Searching among crystals that contain aluminium for a chosen formation energy

Which of 13 crystals that contain aluminium reaches a formation energy of −1.723 eV/atom, within 0.100 eV/atom? We compute candidates one by one using PBEsol in VASP.

The mean nearest-neighbour distances of the candidates come from earlier calculations and are listed below.

| candidate | mean nearest-neighbour distance (Å) |
|---|---|
| TiCrAlC (P-3m1) | 2.19 |
| ZnAl2SiAs4 (I-42m) | 2.40 |
| AlIn3Sb2P2 (Cmm2) | 2.54 |
| Zr4Al2CO (P312) | 2.44 |
| Al2Mo5 (R-3m) | 2.61 |
| MgScZnAl3O8 (R3m) | 1.94 |
| AlGa2Cd3As3Se3 (Cm) | 2.49 |
| Y2AlIn3N6 (Amm2) | 2.18 |
| ZrAlW2C4 (C2/m) | 2.16 |
| MgAl4CdO8 (F-43m) | 1.94 |
| Li2LaAl3 (P6/mmm) | 2.77 |
| YAlCO (P6_3mc) | 2.00 |
| Al4Ni2IrRu (Pmm2) | 2.50 |

For crystals that contain aluminium, earlier results link a larger mean nearest-neighbour distance to a higher formation energy in most cases. That guides which candidate comes next.

We begin the search at AlIn3Sb2P2, which yields −0.129 eV/atom. We need a lower value and turn to Y2AlIn3N6, with a smaller mean nearest-neighbour distance of 2.18 Å. It returns −0.670 eV/atom. Above target, so a smaller mean nearest-neighbour distance is next: MgScZnAl3O8 (1.94 Å) gives −2.952 eV/atom. Linear estimate: a mean nearest-neighbour distance of about 2.07 Å. Nearest remaining candidate: YAlCO (2.00 Å). Result: −1.713 eV/atom. This crystal is the one the search looks for, so it stops here.